The search covers 12 sheets that contain selenium. Electron affinity is calculated successively with PBEsol in Quantum ESPRESSO until a value within 0.07 eV of 4.32 eV is found. The calculations use structures previously relaxed with PBE.

Earlier calculations give the following band gap for each candidate.

| candidate | band gap (eV) |
|---|---|
| Hf3Se5S | 0.68 |
| InCuSe2 | 0.94 |
| Hf6TeSe10S | 0.49 |
| MoSe2 | 1.45 |
| ZrHfTe2Se2 | 0.00 |
| GeSn2Se6 | 0.45 |
| WSe2 | 1.54 |
| WMoSe2S2 | 1.57 |
| TiSeS | 0.25 |
| WMoSe4 | 1.47 |
| Mo3Se2S4 | 1.59 |
| Hf3TeSe5 | 0.21 |

For sheets that contain selenium, earlier results indicate that the electron affinity is mostly smaller where the band gap is larger. Candidates are selected accordingly.

GeSn2Se6 is calculated first. Result: 5.49 eV. The result exceeds the target. The next choice, MoSe2, has a larger band gap of 1.45 eV and gives 3.93 eV. Too low. Next candidate with a smaller band gap: InCuSe2 (0.94 eV), result 4.32 eV. The crystal sought has been found, after three runs.